This search identifies, among 8 crystals that contain sulfur, a crystal whose band gap equals 4.22 eV within 0.09 eV, calculating one candidate at a time (CAM-B3LYP, VASP). Before these calculations, each structure was relaxed with HSE06.

Known values of mean atomic mass for all candidates are given below.

```json
[
  {"candidate": "Zr2HfTiS4O4", "structure": "C2", "mean atomic mass (u)": 50.1},
  {"candidate": "Zr2HfTiS2O6", "structure": "C2", "mean atomic mass (u)": 47.4},
  {"candidate": "Zr2HfTiS8", "structure": "C222", "mean atomic mass (u)": 55.4},
  {"candidate": "ZnS", "structure": "zinc blende", "mean atomic mass (u)": 48.7},
  {"candidate": "ZnS", "structure": "P6_3mc", "mean atomic mass (u)": 48.7},
  {"candidate": "In2S3", "structure": "Cc", "mean atomic mass (u)": 65.2},
  {"candidate": "Zr2HfTiS6O2", "structure": "C2", "mean atomic mass (u)": 52.8},
  {"candidate": "Zr2Hf2SeS7", "structure": "Cm", "mean atomic mass (u)": 70.2}
]
```

Guided by earlier results, in which crystals that contain sulfur with a higher mean atomic mass mostly show a smaller band gap, the search proceeds accordingly.

The first candidate, Zr2HfTiS8, gives 3.47 eV. Too low. A lower mean atomic mass is needed, so ZnS (zinc blende) (mean atomic mass 48.7 u) is calculated, giving 6.12 eV. A linear estimate places the target near a mean atomic mass of 53.5 u. The closest remaining candidate, Zr2HfTiS6O2 at 52.8 u, yields 4.20 eV. This is the crystal sought, found after three runs.